To find the pressure that brings the effective electron mass of MoH3F3 (R3m) to 2.790 mₑ (tolerance 0.006 mₑ), we ran a series of r2SCAN+rVV10 calculations in VASP. Only the settings 0, 4, 8 and 12 GPa are accessible in the present set of runs.

Our initial setting of 12 GPa gives 2.688 mₑ.

4 GPa was tried next, because the first run, made at the end of the range of settings, gave a value that was too low and left candidates on one side only. It gave 2.786 mₑ. The result agrees with the target of 2.790 mₑ within the tolerance, so the search stopped here.